At which biaxial strain in the (0001) plane does the mean nearest-neighbour distance of Nb4BPTe2 (P-3m1) reach 2.508 Å, within 0.001 Å? Calculations with PBE in GPAW 26.7.0 answer this. We can compute results at -1.5, -0.75, 0, +0.75 and +1.5 %, and at no other setting.

We start at 0 %. The result is 2.514 Å.

A value that is too high calls for a change of setting. Since stretching a crystal usually moves its atoms apart, the change went toward -1.5 %. This gave 2.502 Å.

The last two runs define a straight line. It meets the target near -0.75 %. The nearest setting we can use is -0.75 %, which gives 2.508 Å.

This is close enough to the target of 2.508 Å. The search stops here.